## Searching crystals of space group P6_3mc for a target longitudinal speed of sound

Among 12 crystals of space group P6_3mc, the crystal with a longitudinal speed of sound of 4.839 km/s, within 0.200 km/s, was searched for by calculating candidates individually with PET-OMAD-S in UPET. For each candidate the mean atomic mass is already available, and the values are listed below.

<table>
<tr><th>candidate</th><th>mean atomic mass (u)</th></tr>
<tr><td>KSnSb</td><td>93.2</td></tr>
<tr><td>MgHgS2</td><td>72.3</td></tr>
<tr><td>TiAlWC</td><td>67.7</td></tr>
<tr><td>CdHgS2</td><td>94.3</td></tr>
<tr><td>SiC</td><td>20.0</td></tr>
<tr><td>NaSnN</td><td>51.9</td></tr>
<tr><td>KSnBi</td><td>122.3</td></tr>
<tr><td>NbAlC2</td><td>36.0</td></tr>
<tr><td>ZnS</td><td>48.7</td></tr>
<tr><td>NaSnP</td><td>57.6</td></tr>
<tr><td>ZnHgS2</td><td>82.5</td></tr>
<tr><td>Mg2Pt3O8</td><td>58.6</td></tr>
</table>

For crystals of space group P6_3mc, previous calculations indicate that those with a higher mean atomic mass mostly have a lower longitudinal speed of sound, and the next candidate was chosen on this basis. The search started with NaSnP, yielding 3.771 km/s. With the result below the target, the search moved to ZnS, whose mean atomic mass is lower at 48.7 u, and obtained 5.377 km/s. Linear estimation from the two most recent results points to a mean atomic mass of about 51.7 u. Among the remaining crystals, NaSnN, with 51.9 u, is closest and gave 4.720 km/s. This crystal thus satisfies the target of 4.839 km/s and concludes the search.